Among 8 crystals of four elements, one is sought whose band gap equals 2.3 eV, to within 0.1 eV. Candidates are calculated one after another with PBEsol, using CP2K.

For each candidate the mean nearest-neighbour distance is known from prior calculations, as set out below.

| candidate | structure | mean nearest-neighbour distance (Å) |
|---|---|---|
| TaPbNO2 | P4/mmm | 2.18 |
| RbHf2InO6 | P4/mmm | 2.15 |
| Al8In2Sb5P5 | Cm | 2.48 |
| TiPbTeO2 | P4/mmm | 2.36 |
| ZrHfTi2O8 | Imm2 | 1.97 |
| BaSr2Ti3O9 | P3m1 | 2.07 |
| HfSi2CO8 | P3 | 1.55 |
| In2AgAuSn2 | P-6m2 | 3.00 |

The choice of candidates rests on earlier findings for crystals of four elements, according to which their mean nearest-neighbour distances and band gaps mostly vary in opposite directions.

For HfSi2CO8, the first candidate, the band gap is found to be 5.0 eV.

Since the value exceeds the target, the search turns to a crystal with a larger mean nearest-neighbour distance, namely TaPbNO2 (2.18 Å). The result is 0.2 eV.

According to a straight line through the two most recent results, the target corresponds to a mean nearest-neighbour distance of about 1.90 Å. The candidate closest to this value is ZrHfTi2O8, with 1.97 Å, and it produces 2.3 eV.

With this value the search is complete, as this crystal meets the requirement.